This page records a search for the pressure that brings the shortest interatomic distance of Fe2Si (P-3m1) to 2.340 Å (tolerance 0.002 Å), using r2SCAN as implemented in the unnamed plane-wave code. The available settings are limited to 0, 0.9, 2.1, 4.5 and 15 GPa.

Starting at 0 GPa, the calculation returns 2.352 Å. So far the value is too high. It is known that pressure usually brings the atoms closer together. The search therefore continues with 2.1 GPa, and the result is 2.346 Å. According to a straight line through the last two values, the target should be met at roughly 4.20 GPa. The run at 4.5 GPa, the nearest setting available, gives 2.340 Å. This result is close enough to the target, within the stated tolerance, and the search ends at this point.